### Which of the crystals that contain silicon has the wanted mean nearest-neighbour distance

We want to find, among 10 crystals that contain silicon, a crystal whose mean nearest-neighbour distance is 2.50 Å, allowing 0.03 Å. The mean nearest-neighbour distance is calculated for one candidate after another with PET-OMat-S in UPET 0.3.1. The table below lists the known mean atomic mass of each candidate.

```
candidate       structure  mean atomic mass (u)
MoSi2              I4/mmm                 50.71
Ca2ZnCoSi4O12          C2                 25.44
Mg4Si3GeN8             P1                 22.89
ZrTi2NbSi4           Pmm2                 49.03
Si4SnPbC4            P3m1                 48.63
Ba3NbGa3Si2O14       P321                 43.23
ZrTi3Si2Ge2          Pmm2                 54.53
Si5PbC6              P31m                 34.97
HfSiO4                 P2                 45.10
NiMoSi2            Pmn2_1                 52.70
```

Earlier results for crystals that contain silicon show that those with a higher mean atomic mass mostly have a larger mean nearest-neighbour distance, and this guides the choice.

We start with HfSiO4, which gives 1.72 Å.

That is too low, so we turn to a crystal with a higher mean atomic mass: ZrTi3Si2Ge2, whose mean atomic mass is 54.53 u. It gives 2.65 Å.

From a linear estimate based on the last two results, the target lies at a mean atomic mass of about 53.01 u. The nearest remaining candidate, NiMoSi2 with 52.70 u, gives 2.39 Å.

After three runs, the search ends without a match. Going by the results so far and the rule we used to guide the search, the crystal we want should have a mean atomic mass between 52.70 u and 54.53 u. None of the untried candidates lies in that interval. The closest result was that of NiMoSi2, at 2.39 Å.